## Screening of crystals of space group R32 for a given minimum direct gap

Calculations with G0W0@PBEsol in VASP 6.6.1 were used to find which of 9 crystals of space group R32 has a minimum direct gap of 6.9 eV, within 0.2 eV. We calculated one candidate at a time. The geometries come from an earlier relaxation with PBE. The candidates and their known mean atomic mass are listed below.

| candidate | mean atomic mass (u) |
|---|---|
| ScAlO3 | 23.99 |
| SiPbO3 | 56.66 |
| AlInO3 | 37.96 |
| LaYAl2O6 | 37.78 |
| SnPbO3 | 74.78 |
| MgSiO3 | 20.08 |
| GaInO3 | 46.51 |
| ScGaO3 | 32.54 |
| PbTiO3 | 60.61 |

In earlier results for crystals of space group R32, crystals whose mean atomic mass is higher mostly have a smaller minimum direct gap. We rely on this trend when selecting candidates.

For the first candidate, AlInO3, the minimum direct gap came out as 4.3 eV. To raise the result, the next candidate needed a lower mean atomic mass. ScAlO3, with 23.99 u, gave 7.0 eV. It is therefore the crystal that was looked for. The search required two runs.